The change in volume per atom of point defects in crystals that contain germanium and the choice of a candidate

Which of 13 point defects in crystals that contain germanium has a change in volume per atom of -0.597 %, within 0.100 %? The change in volume per atom is calculated with GFN1-xTB in tblite for one candidate at a time. Earlier calculations give the distance to the site's neighbours of each candidate, as listed below.

| candidate | crystal structure | defect | mean distance to neighbours (Å) |
|---|---|---|---|
| Si4Ge7Sn3 | Cm | 7.14% As | 2.52 |
| SiGe7 | P-43m | C-doped, cell of 64 atoms | 2.18 |
| Si4Ge3Sn | P3m1 | Pb-doped, cell of 32 atoms | 2.66 |
| Si6GeSn | P-42m | P-doped, cell of 32 atoms | 2.39 |
| Si3Ge5Sn3C | P3m1 | P-doped, cell of 36 atoms | 2.44 |
| Si2Ge5Sn | R3m | 25% Sb | 2.74 |
| Si2GeSn | P-4m2 | Bi-doped, +0.75% biaxial strain in the (001) plane, cell of 32 atoms | 2.66 |
| Ge15Sn | Cm | P-doped, cell of 32 atoms | 2.51 |
| Ge2Sn | P-3m1 | B-doped, cell of 24 atoms | 2.28 |
| Si6GeC5 | Cm | 8.33% Ga | 2.10 |
| Si5Ge3Sn2 | R3m | Sb-doped, cell of 30 atoms | 2.71 |
| Si2Ge3Sn | I-4m2 | 10% Ga, +1% biaxial strain in the (001) plane | 2.53 |
| Si3Ge5 | P3m1 | As-doped, cell of 32 atoms | 2.54 |

The choice of candidates rests on earlier results for point defects in crystals that contain germanium: in these, a larger distance to the site's neighbours usually comes with a larger change in volume per atom.

1. The search starts with P-doped Si6GeSn, which gives -1.334 %.
2. The value falls short of the target, so the search moves to a larger distance to the site's neighbours, taking Si4Ge7Sn3 with 7.14% As (2.52 Å). Its result is -0.630 %.

This crystal is therefore the one sought, and the search ends.